## Picking from crystals of four elements a crystal with the right transverse speed of sound

The question was which of 10 crystals of four elements has a transverse speed of sound of 3.142 km/s, to within 0.100 km/s. I calculated the transverse speed of sound for one candidate at a time with PBE in VASP.

For each candidate, the volume per atom is known from earlier work, and I've listed it below.

```
candidate,structure,volume per atom (Å³)
Sr2HfTiO6,Fm-3m,13.2
Li2TaNbO6,P4/m,11.6
CsK3I2Br2,I4/mmm,46.7
MgZnCdS3,P3m1,23.1
Li2ZnCdAs2,P-4m2,19.5
Li8SiGeO8,Amm2,9.5
LaScAs2O8,I-4m2,13.8
NiPtRh2Pb8,P422,23.1
Sc2AlInN4,P2/m,11.2
Al4SbAsP2,Cm,23.7
```

Earlier results for crystals of four elements show that those with a larger volume per atom mostly have a lower transverse speed of sound, and I used that to guide the choice.

The first candidate was MgZnCdS3, with a transverse speed of sound of 2.437 km/s. Being below the target, this pointed towards a smaller volume per atom, so I took LaScAs2O8 next, with a volume per atom of 13.8 Å³, and got 2.913 km/s. The value falls short, which calls for a smaller volume per atom. Li2TaNbO6, with 11.6 Å³, gave 4.245 km/s. Being above the target, this pointed towards a larger volume per atom, so I took Sr2HfTiO6 next, with a volume per atom of 13.2 Å³, and got 3.984 km/s. No luck, I'm sorry to say. The search is done, and whilst the results and the guiding rule suggest a volume per atom somewhere from 13.2 Å³ to 13.8 Å³, there isn't an untried candidate within those bounds. Of everything tested, LaScAs2O8 came nearest, at 2.913 km/s.